We search 10 crystals that contain silicon for one with a maximum zone-centre phonon frequency without LO shift of 808.1 cm⁻¹ to within 20.0 cm⁻¹, running MACE-MPA-0 calculations in MACE one candidate at a time.

Earlier calculations give the mean nearest-neighbour distance of each candidate, listed below.

```
candidate    structure  mean nearest-neighbour distance (Å)
Li4SiO4           Cmcm                                 1.80
Ni6PdPtSi8          Pm                                 2.31
HfCo2MoSi2      Pmn2_1                                 2.39
Zr3Ta2Si3     P6_3/mcm                                 2.72
VSi2B              R3m                                 2.19
TiPt4Si3            Pm                                 2.44
Hf2SiSnO8         Imm2                                 1.92
NiPd4Pt3Si8         Pm                                 2.42
TiTaVSi6            P2                                 2.52
SnSiO4            P6_3                                 1.68
```

We let earlier results for crystals that contain silicon guide the choice. In those, the ones with a larger mean nearest-neighbour distance mostly have a lower maximum zone-centre phonon frequency without LO shift.

Our first calculation is for NiPd4Pt3Si8, and it gives a maximum zone-centre phonon frequency without LO shift of 379.0 cm⁻¹.

That is too low, so the next candidate should have a smaller mean nearest-neighbour distance: Hf2SiSnO8, with 1.92 Å. It gives 813.1 cm⁻¹.

This is close enough, so the search ends with this crystal after two runs.